Target: an elastic constant C44 of 44 GPa, tolerance 2 GPa, among 13 crystals of space group P4mm that contain ruthenium. The calculations use SevenNet-l3i5 in SevenNet 0.13.0 and treat one candidate at a time. Each candidate already has a calculated mean nearest-neighbour distance. The values are these:

```
candidate,mean nearest-neighbour distance (Å)
TaNb2Ru2W,2.7458
Fe3NiPtRu,2.4507
CuPtIrRu,2.6809
ScTaFeRu,2.6714
Al3NiPtRu,2.5593
RuWSi3Ge,2.6278
NiCuIrRu,2.5430
AlCuIrRu,2.5668
ScNbFeRu,2.6826
TiAlPtRu,2.6226
CoNiPtRu3,2.5748
CuAgIrRu,2.6795
Al3NiIrRu,2.5592
```

Among crystals of space group P4mm that contain ruthenium, earlier results show that a larger mean nearest-neighbour distance mostly goes with a lower elastic constant C44. This guides the choice.

We start with ScNbFeRu. Its elastic constant C44 comes out as 38 GPa.

That is too low, so the next candidate has a smaller mean nearest-neighbour distance: ScTaFeRu, at 2.6714 Å. It gives 45 GPa.

This is the crystal sought. The search takes two runs in all.